On the biaxial strain in the (0001) plane needed for a given maximum zone-centre phonon frequency without LO shift in Al2GaAs2P (P3m1)

At which biaxial strain in the (0001) plane does the maximum zone-centre phonon frequency without LO shift of Al2GaAs2P (P3m1) reach 399.2 cm⁻¹, within 2.0 cm⁻¹? Calculations with PBEsol in VASP answer this. Runs could be performed at -1, 0, +1 and +2 % and at no other settings.

A first calculation at -1 % gives 420.1 cm⁻¹.

With the first run placed at the extreme end of the range and its result too high, the search could only move in one direction. +1 % was therefore tried next, giving 399.1 cm⁻¹.

That result is within the tolerance, and no further runs were needed.